What strain along [100] under uniaxial stress brings the mean nearest-neighbour distance of Al2SbAs (P-4m2) to 2.556 Å, within 0.001 Å? This was settled by calculations with SevenNet-l3i5, using SevenNet. Calculations are restricted to the settings -3, -2, -1 and 0 %, and no others can be run.

At 0 %, the first run gave 2.572 Å. Because the result so far was too high and stretching a crystal usually moves its atoms apart, -2 % was chosen next. It gave 2.561 Å. By a linear estimate through the last two runs, about -2.9 % would be needed. At -3 %, the nearest setting available, 2.556 Å was obtained. With this result the target of 2.556 Å is reached within the tolerance, and the search was ended after three runs.

Below, each of the runs is listed in the order in which it was done.

```
strain (%)  mean nearest-neighbour distance (Å)
0                                         2.572
-2                                        2.561
-3                                        2.556
```